The goal is a crystal with a Grüneisen parameter of 0.62, within 0.01. The candidates are 13 crystals of space group I-4 that contain selenium. We compute them one after another with PBEsol in VASP. Earlier calculations give the shear modulus of each candidate, as listed below.

<table>
<tr><th>candidate</th><th>shear modulus (GPa)</th></tr>
<tr><td>GeSnSe4</td><td>9.2</td></tr>
<tr><td>Al2CdSe4</td><td>20.1</td></tr>
<tr><td>AlPSe4</td><td>13.9</td></tr>
<tr><td>Ga2CdSe4</td><td>20.3</td></tr>
<tr><td>GaInCu2Se4</td><td>25.9</td></tr>
<tr><td>BPSe4</td><td>20.2</td></tr>
<tr><td>Sc2CdSe4</td><td>8.0</td></tr>
<tr><td>ZnAlInSe4</td><td>21.5</td></tr>
<tr><td>In2HgSe4</td><td>15.2</td></tr>
<tr><td>AlInHgSe4</td><td>16.4</td></tr>
<tr><td>AlInCdSe4</td><td>18.3</td></tr>
<tr><td>ZnIn2Se4</td><td>18.9</td></tr>
<tr><td>HfSnSe4</td><td>7.5</td></tr>
</table>

Previous results on crystals of space group I-4 that contain selenium indicate that the Grüneisen parameter is mostly larger where the shear modulus is higher. The search relies on this trend.

The first candidate is HfSnSe4. Its Grüneisen parameter comes out as 0.49.

The result is too low. We therefore pick a crystal with a higher shear modulus: AlPSe4, at 13.9 GPa. It gives 0.57.

A linear estimate from the last two results suggests a shear modulus near 17.9 GPa. The closest remaining candidate is AlInCdSe4, with 18.3 GPa. Its result is 0.61.

The target, 0.62, is thus met by this crystal. In total the search took three runs.